We search for the strain along [100] under uniaxial stress at which the density of Al4CoIr (Cmmm) reaches 6.275 g/cm³ within 0.005 g/cm³, using PBEsol calculations in Quantum ESPRESSO 7.5. The available settings are limited to -1.5, -0.75, 0, +0.75 and +1.5 %.

A first run at 0 % gives a value of 6.301 g/cm³. We know that stretching a crystal usually lowers its density. As the present value is too high, the search continues with +1.5 % and obtains 6.253 g/cm³. A linear estimate from the last two runs places the target near +0.81 %. We run the closest available setting, +0.75 %, and obtain 6.277 g/cm³. This value is within the tolerance, which ends the search.